The aim is to find, among 11 crystals of space group P2/c, a crystal with a band gap of 0.98 eV, accepted within 0.10 eV. Each candidate is calculated separately with r2SCAN+D3(BJ), using GPAW. Earlier calculations provide the formation energy for every candidate, as shown in the following table.

| candidate | formation energy (eV/atom) |
|---|---|
| Hg2TeO4 | -0.6881 |
| ZrI4 | -1.3830 |
| SnCl4 | -1.1622 |
| Zn2SO4 | -1.2731 |
| Cd2SO4 | -1.2850 |
| Mg2SO4 | -1.6379 |
| ZrBr4 | -1.8360 |
| HfCl4 | -2.1628 |
| HfBr4 | -1.8215 |
| Cu2SO4 | -0.8455 |
| ZrCl4 | -2.1592 |

For crystals of space group P2/c, earlier results indicate that the band gap is mostly smaller where the formation energy is higher. The search uses this to decide which candidate to try. The first crystal to be calculated is Cd2SO4, and the result is 2.06 eV. To bring the value down, the next candidate should have a higher formation energy. The choice is Cu2SO4, at -0.8455 eV/atom, which gives 1.06 eV. With this result inside the tolerance, the crystal is identified, and the workflow stops after two runs.